A crystal with the target band gap among crystals that contain iodine

Which of these 13 crystals that contain iodine has a band gap of 2.14 eV, within 0.10 eV? I answered this with r2SCAN+D3(BJ) calculations in VASP 6.6.1, one candidate after another. For reference, here is the volume per atom of every candidate from earlier calculations.

| candidate | volume per atom (Å³) |
|---|---|
| CuI (wurtzite) | 26.67 |
| In2SbI (P6_3mc) | 40.37 |
| ZrIN (Pmmn) | 24.29 |
| PI3 (R-3) | 39.60 |
| SbAsS2I2 (P2_1/m) | 28.91 |
| ScAuIN (R3m) | 18.91 |
| AsI3 (P6_3) | 41.07 |
| Bi4S4ICl3 (Pm) | 27.22 |
| ReMoP2I2 (Pmc2_1) | 22.39 |
| TeI (C2/m) | 39.15 |
| BiTeI (P6_3mc) | 38.63 |
| CsNaICl (P4/mmm) | 43.54 |
| LaI3 (R-3) | 48.15 |

Among crystals that contain iodine, a larger volume per atom has mostly gone with a larger band gap in earlier results, so I let that guide which candidate to try.

I start with LaI3, which gives 3.31 eV. That is too high, so I take a crystal with a smaller volume per atom: BiTeI, with 38.63 Å³. It gives 1.50 eV. The last two results define a straight line that reaches the target at a volume per atom of about 42.00 Å³. Of the candidates not yet calculated, AsI3 (41.07 Å³) is closest, and its result is 2.22 eV. This crystal meets the target within the tolerance, and I stopped after three runs.